At which pressure does the density of MgIrAs2 (R3m) reach 6.777 g/cm³, within 0.020 g/cm³? This is answered here by calculations with PBE in VASP. For reference, the available settings are 0, 1.5, 3, 4.5 and 6 GPa, and no others.

The search starts at 0 GPa, with a result of 6.344 g/cm³. The value so far is too low. Since pressure raises the density, the next run moves to 1.5 GPa, which gives 6.476 g/cm³. The last two points define a straight line that meets the target at about 4.9 GPa. At 4.5 GPa, the closest available setting, the value is 6.715 g/cm³. The target is still ahead in the same direction. A run at 6 GPa gives 6.825 g/cm³. Between 4.5 GPa and 6 GPa, two adjacent settings, the result passes the target of 6.777 g/cm³ without landing within the tolerance. The nearer one is 6 GPa, which gives 6.825 g/cm³. A linear estimate places the target at about 5.3 GPa.

Each run mentioned above is listed here, from first to last.

| pressure (GPa) | density (g/cm³) |
|---|---|
| 0 | 6.344 |
| 1.5 | 6.476 |
| 4.5 | 6.715 |
| 6 | 6.825 |